The aim is to find the pressure at which FeCoNi (I4mm) has a volume per atom of 10.957 Å³, within 0.040 Å³. Method: PBE in VASP. Runs are possible only at the following settings: 0, 4, 8, 12 and 16 GPa.

At 0 GPa the result is 11.185 Å³.

The current value is too high. It is known that pressure lowers the volume per atom. This points to 4 GPa, and the run there gives 10.962 Å³. The result lies within the tolerance, so no further run is needed.